### Selecting crystals that contain oxygen by their density: a worked example

We search 9 crystals that contain oxygen for one with a density of 9.5 g/cm³, within 0.2 g/cm³. One candidate at a time is calculated with mBEEF in VASP.

The table below lists the mean atomic mass of each candidate, which is already known.

\begin{tabular}{lr}
\hline
candidate & mean atomic mass (u) \\
\hline
IrO2 (rutile) & 74.74 \\
LiCuIr2O6 (R3) & 55.09 \\
CdSiO3 (R-3c) & 37.70 \\
Sr2NiPtO6 (P-3m1) & 52.50 \\
MgSc2HfO6 (R3) & 38.87 \\
LiAuIr2O6 (R3) & 68.43 \\
HfTaO4 (P-42\_1m) & 70.57 \\
KNbO3 (R3m) & 36.00 \\
ZrSiO4 (F-43m) & 30.55 \\
\hline
\end{tabular}

Among crystals that contain oxygen, a higher mean atomic mass mostly goes with a higher density, as earlier results show. We use this to choose among the candidates.

The first candidate is ZrSiO4. Its density comes out as 2.2 g/cm³. To raise the result, we choose a higher mean atomic mass. The candidate LiAuIr2O6 (68.43 u) gives 10.6 g/cm³. Too high. Following the rule of thumb, we pick LiCuIr2O6, with a lower mean atomic mass of 55.09 u. The result is 9.1 g/cm³. The search stops after three runs without a result. According to the results so far and the guiding rule, the mean atomic mass of the wanted crystal should lie between 55.09 u and 68.43 u. No candidate left untried lies within this interval. The closest value came from LiCuIr2O6: 9.1 g/cm³.